A crystal with the wanted mean nearest-neighbour distance among crystals of two elements

This entry follows a search through 9 crystals of two elements for a mean nearest-neighbour distance of 1.380 Å, within 0.080 Å. Each candidate is calculated in turn with PET-OMat-S, using UPET.

Here is the mean atomic mass of every candidate, known beforehand:

| candidate | mean atomic mass (u) |
|---|---|
| CoNi (WC type) | 58.81 |
| La3Pb7 (Cmmm) | 186.71 |
| LaPt5 (P6/mmm) | 185.72 |
| SrN6 (Fddd) | 24.52 |
| SrCo2 (cubic Laves) | 68.50 |
| ZrW2 (cubic Laves) | 152.97 |
| CO2 (P6_322) | 14.67 |
| Ga2Cu (P4/mmm) | 67.66 |
| SrCa5 (C2/m) | 48.00 |

For crystals of two elements, earlier results point to a rule: a higher mean atomic mass usually means a larger mean nearest-neighbour distance. That guides the choice of candidates.

A first calculation for SrCo2 gives a mean nearest-neighbour distance of 2.790 Å. Since that is too high, we pick CO2, whose mean atomic mass is lower at 14.67 u. Its result is 1.388 Å. CO2 comes out at 1.388 Å, close enough to 1.380 Å. In all, the search needed two runs.